**Reaching a target density in Mg2TiSiO6 (R3) by adjusting the biaxial strain in the (10-10) plane**

For Mg2TiSiO6 (R3), the aim is a density of 3.798 g/cm³, within 0.008 g/cm³. The biaxial strain in the (10-10) plane is varied, and each setting is calculated with PBE in VASP 6.6.1. Calculations are available only at -1.6, -0.8, 0, +0.8 and +1.6 %.

The search begins at 0 %, which yields 3.760 g/cm³. So far the value is too low. The relevant fact is that stretching a crystal usually lowers its density. Accordingly, −0.8 % is tried next. Its result is 3.801 g/cm³. This meets the target of 3.798 g/cm³ within the tolerance. Two runs were needed in total. An interpolation between the runs places the exact value of 3.798 g/cm³ near −0.741 %.